The task is to find, among 12 films that contain bismuth, a crystal with an ionisation energy of 6.84 eV, give or take 0.10 eV. Calculations with HSE06, carried out in the unnamed plane-wave code, are made for one candidate after another.

Before the search begins, it helps to recall the band gap of each candidate, which earlier calculations have already provided. These values are given in the following table.

| candidate | crystal structure | film | band gap (eV) |
|---|---|---|---|
| BiVO4(100) | I4_1/amd | 11.0 Å | 3.81 |
| Sr2ZnBiP(010) | P2_1/m | 4.5 Å | 1.60 |
| Bi2SeO6(110) | Ccce | 10.7 Å | 4.11 |
| LaBiTeO2(100) | I4mm | 6.1 Å | 0.71 |
| Bi2SO2(001) | Pnnm | 9.5 Å | 1.28 |
| Sr2ScBiO6(11-20) | R-3 | 11.6 Å | 2.89 |
| InBiO3(11-20) | R3c | 11.7 Å | 3.69 |
| NbBiO4(110) | Cmc2_1 | 3.8 Å | 4.37 |
| LaBiO4(001) | C2/c | 6.2 Å | 2.36 |
| GaBiTeO6(11-20) | P312 | 10.4 Å | 3.58 |
| GaBiO3(001) | Pcca | 14.9 Å | 3.01 |
| SrAgBiSe3(010) | P2_1/m | 6.3 Å | 1.55 |

The choice of candidates is guided by what earlier results show for films that contain bismuth, namely that those with a larger band gap mostly have a higher ionisation energy. For the first candidate, Bi2SeO6(110), the ionisation energy is found to be 7.43 eV. That result is too high, so a crystal with a smaller band gap comes next: GaBiTeO6(11-20), whose band gap is 3.58 eV. It gives 7.83 eV. With GaBiTeO6(11-20), the value moved away from the target rather than toward it. This shows that the band gap is not the only factor, and the search goes on. Because the last value is too high, the next candidate should have a smaller band gap. Sr2ScBiO6(11-20), at 2.89 eV, is chosen and yields 6.89 eV. Because this result meets the target of 6.84 eV within the tolerance, this crystal is the one the search was after.